We want to know at which biaxial strain in the (001) plane the mean nearest-neighbour distance of Si2GeSn (P-4m2) reaches 2.4531 Å, within 0.0020 Å. We answer this with PBEsol calculations in GPAW. Runs are available at -2, -1, 0, +1 and +2 % and at no other settings.

A first calculation at 0 % returns 2.4725 Å.

The value obtained so far is too high. Since stretching a crystal usually moves its atoms apart, the next run uses −1 %, which gives 2.4621 Å.

The linear estimate from the last two runs is about −1.9 %. The nearest setting we can use is −2 %, and it gives 2.4518 Å.

With this result inside the tolerance, we stop after three runs.